# A screen of crystals that contain iron by maximum atomic spin moment

Which of 12 crystals that contain iron had a maximum atomic spin moment of 3.432 μB, within 0.030 μB? The maximum atomic spin moment was calculated for one candidate at a time with PBEsol in Quantum ESPRESSO 7.5. Earlier calculations had already given the volume per atom of each candidate, as listed below.

```
candidate         structure  volume per atom (Å³)
Fe3Ni                  Cmmm                  11.0
InFeO3     cubic perovskite                  10.4
FeNi                 P4/mmm                  10.8
FeNiPt2                P2/m                  13.3
Fe2CoPd              P4/mmm                  12.1
FeNiMo                 P3m1                  12.5
Fe2PdPt                Pmmm                  13.3
MnFeTe2               P-3m1                  18.9
FeCo2                 P-3m1                  10.7
Ga2FeO4              spinel                  10.5
MnFe              CsCl type                  10.7
MnFe2Co                Cmmm                  10.8
```

For crystals that contain iron, earlier results suggested that a larger volume per atom usually meant a larger maximum atomic spin moment, so the search followed that lead.

The first candidate was MnFe, with a maximum atomic spin moment of 1.800 μB. Since the value was below the target, MnFeTe2 was tried next, with a larger volume per atom of 18.9 Å³. The result was 3.429 μB. This was the crystal in question, since its value lay within the tolerance of the target.